Targeting a prescribed uniaxial stress of Ga2In2AsP3 (Pmm2) via the strain along [100] under uniaxial stress

For Ga2In2AsP3 (Pmm2), the strain along [100] under uniaxial stress required for a uniaxial stress of 0.84 GPa within 0.20 GPa is located by successive PET-OMAD-S runs in UPET 0.3.1. Calculations are available only at the following settings: -2, -1, +1 and +2 %.

An initial run at −2 % gives −1.89 GPa.

It is known that more stretching needs more tensile stress. As the value so far is too low, the search moves to +1 %, which gives 0.91 GPa.

This agrees with the target within the tolerance. The search ends after two runs.